In this example, the pressure is sought at which the band gap of AlGaIn2S6 (P-6m2) reaches 1.50 eV, within 0.03 eV. The question is answered by calculations with HSE06@PBE in GPAW. A different method, PBEsol, had been used to relax the crystal structures before these calculations were made. Runs are restricted to a fixed set of settings, namely 0, 1, 2 and 4 GPa.

The first run is made at 0 GPa, and a value of 1.30 eV is obtained.

The first run was made at an end of the range, and the value obtained was too low. Only the settings on one side therefore remain, so 1 GPa is tried next. It gives 1.38 eV.

From the last two runs, a straight line gives about 2.5 GPa for the target. The closest available setting, 2 GPa, is chosen, and 1.45 eV is found.

The value has moved towards the target, but not far enough. So the setting is moved further in the same direction, to 4 GPa, where 1.59 eV is obtained.

The search ends here without success. Between 2 GPa and 4 GPa there is no further setting, and the target of 1.50 eV is passed somewhere between their results, yet both lie outside the tolerance. 2 GPa gives the nearest value, 1.45 eV. Interpolating linearly, about 2.7 GPa would be needed.